Our task is to find the shear strain between [001] and [110] at which WO3 (P4/nmm) has a mean nearest-neighbour distance of 1.918 Å, within 0.001 Å. Calculations with PET-OMat-S, run in UPET, will answer it. The choice is restricted to 0, +1.5, +3 and +4.5 %, since these are the only settings at which a run can be made.

We begin at +3 % and obtain 1.915 Å. The value is too low, but from one run we cannot tell the direction. So we try 0 %, which gives 1.923 Å. The last two points, joined by a straight line, reach the target at about +1.9 %. At +1.5 %, the nearest setting, the result is 1.919 Å. That is close enough to the target of 1.918 Å, so we stop.

The following table summarizes each run described so far, keeping the order in which they were made.

```
strain (%)  mean nearest-neighbour distance (Å)
3                                         1.915
0                                         1.923
1.5                                       1.919
```